Finding the share of As replaced by Sb that gives AlInAsP (Pmm2) the wanted lattice parameter c

At which share of As replaced by Sb does the lattice parameter c of AlInAsP (Pmm2) reach 5.7873 Å, within 0.0080 Å? I answer this question with PET-OMat-S calculations in UPET 0.3.1. For this question, I am limited to 0, 33.3, 66.7 and 100 %.

A run at 33.3 % comes first, and it yields 5.8606 Å. The value is too high. With only one run I cannot tell in which direction to move, so I try 0 % next and obtain 5.7913 Å. This result lies within the tolerance of the target value, so no further run is needed.